## Which of the crystals of four elements meets a target minimum direct gap?

The aim is to identify, from 11 crystals of four elements, a crystal whose minimum direct gap equals 0.56 eV with a tolerance of 0.10 eV. Candidates are calculated one after another with r2SCAN in VASP 6.6.1.

For each candidate, the mean nearest-neighbour distance is already available from earlier calculations and is reported below.

| candidate | mean nearest-neighbour distance (Å) |
|---|---|
| ScZn2Al3O8 (Cm) | 1.90 |
| KAgSnF6 (F-43m) | 2.15 |
| Ge4Sn4Te7Se (Cm) | 2.83 |
| ZrSiGe2O6 (P4/mmm) | 2.00 |
| AlAuSeS (Cc) | 2.32 |
| SnPb3Te2Se2 (C2/m) | 3.11 |
| TiSiGeO6 (P2) | 1.68 |
| TaNbAg2O6 (C2) | 1.99 |
| Cs2PtBr3F3 (Fmm2) | 2.47 |
| NaAlSeS (R3m) | 2.33 |
| HfSiSn2O8 (Pmmm) | 1.95 |

For crystals of four elements, earlier data suggest that the minimum direct gap is mostly smaller where the mean nearest-neighbour distance is larger, which is used to direct the search. The first candidate, ZrSiGe2O6, gives a minimum direct gap of 1.54 eV. As this exceeds the target, a crystal with a larger mean nearest-neighbour distance is chosen next: AlAuSeS, with 2.32 Å, which gives 2.33 eV. Contrary to expectation, AlAuSeS takes the result further from the target. The mean nearest-neighbour distance is thus not all that matters, and the search proceeds. Since the result lies above the target, the next candidate should have a larger mean nearest-neighbour distance. The choice is Ge4Sn4Te7Se (2.83 Å), giving 0.50 eV. As this matches the target within the tolerance, the crystal sought has been found and the search terminates.